Calculations with MEAM, performed in LAMMPS 22 Jul 2025, are used to determine the pressure at which the density of TiC (rock salt) equals 4.77 g/cm³ to within 0.01 g/cm³. Calculations are available only at the following settings: 0, 3, 6 and 9 GPa.

The search begins at 0 GPa, where the result is 4.61 g/cm³.

The result up to this point is too low. Given that pressure raises the density, the setting 3 GPa is examined next. It gives 4.66 g/cm³.

The last two results, joined by a straight line, point to about 9.6 GPa. Calculation at the nearest available setting, 9 GPa, returns 4.77 g/cm³.

The target of 4.77 g/cm³ is thereby met within the tolerance, and the search stops here.